Finding the pressure at which SiSn (I-4m2) reaches a set volume per atom

For SiSn (I-4m2), find the pressure at which the volume per atom comes to 20.298 Å³ within 0.090 Å³. Each run is a calculation with r2SCAN in GPAW. At settings other than 0, 2, 4 and 6 GPa, no runs are possible.

Run one is made at 0 GPa and gives 21.527 Å³. The value so far is too high. Since pressure lowers the volume per atom, the next setting is 4 GPa, which gives 20.475 Å³. Further in the same direction, at 6 GPa, the result is 20.046 Å³. The target of 20.298 Å³ lies between the results for 4 GPa and 6 GPa, which are neighbouring settings, but neither result is within the tolerance. The closest is 4 GPa, with 20.475 Å³. A straight line between the two results reaches the target at about 4.8 GPa.